Which of 11 crystals of three elements has a minimum direct gap of 3.63 eV, within 0.20 eV? The minimum direct gap is calculated for one candidate at a time, with BLYP in Quantum ESPRESSO. The structures used here were obtained beforehand by relaxation with PBEsol.

For all candidates, the mean atomic mass is known beforehand. The values are listed below.

\begin{tabular}{lrr}
\hline
candidate & structure & mean atomic mass (u) \\
\hline
ZnWO4 & F-43m & 52 \\
ZnCdTe2 & R3m & 108 \\
TaNbN2 & Imm2 & 75 \\
Rb2PtS2 & Immm & 86 \\
HfSi2O6 & C222 & 37 \\
NaAsF6 & R-3 & 26 \\
ScGaO3 & Cm & 33 \\
ZnSO4 & F-43m & 27 \\
AgBO2 & P2\_1/c & 38 \\
ZnTeO4 & F-43m & 43 \\
Si2SnO6 & C222 & 30 \\
\hline
\end{tabular}

In the earlier results for crystals of three elements, the minimum direct gap was mostly smaller for crystals whose mean atomic mass is higher. This trend guided the order in which candidates were examined. First, ZnTeO4 is calculated, giving a minimum direct gap of 1.71 eV. Since the value is too low, a candidate with a lower mean atomic mass is chosen. NaAsF6 (26 u) gives 5.34 eV. A straight line through the last two results puts the target at a mean atomic mass of about 34 u. Of the remaining candidates, ScGaO3 comes closest (33 u), and it gives 3.02 eV. The straight line through the two latest results indicates a mean atomic mass of about 31 u. Among those left, Si2SnO6, at 30 u, is nearest. It yields 3.35 eV. With the result too low, ZnSO4 is taken next, as its mean atomic mass of 27 u is lower. It gives 4.50 eV. For the mean atomic mass, the data obtained so far and the rule guiding the search place the wanted crystal between 27 u and 30 u. No untried candidate is found in this range, and the search is therefore closed without a match. Across five runs, the result nearest to 3.63 eV was recorded for Si2SnO6, at 3.35 eV.